# Finding a match for a given minimum direct gap in crystals that contain nitrogen

Task: find which of 8 crystals that contain nitrogen has a minimum direct gap of 2.551 eV, within 0.070 eV. The minimum direct gap is calculated for one candidate at a time, with PBEsol in Quantum ESPRESSO.

From earlier calculations, the mean nearest-neighbour distance of every candidate is known. It is listed below.

\begin{tabular}{lrr}
\hline
candidate & structure & mean nearest-neighbour distance (Å) \\
\hline
Sr2IN & R-3m & 2.828 \\
GaB2N3 & Imm2 & 1.621 \\
Zn2SiGeN4 & Pc & 1.845 \\
Al5InN6 & Cm & 1.906 \\
Al4As2PN & I-4 & 2.123 \\
YAl5N6 & P2/m & 2.038 \\
Mg3AsN & Pm-3m & 2.279 \\
ScAl2GaN4 & P4mm & 2.014 \\
\hline
\end{tabular}

Earlier results for crystals that contain nitrogen show that a larger mean nearest-neighbour distance mostly goes with a smaller minimum direct gap. This guides the choice.

The first run is on Mg3AsN. It gives 1.451 eV. The value falls short. A crystal with a smaller mean nearest-neighbour distance should help. Zn2SiGeN4, at 1.845 Å, gives 2.609 eV. This crystal fits the target 2.551 eV. The search ends here, after two runs.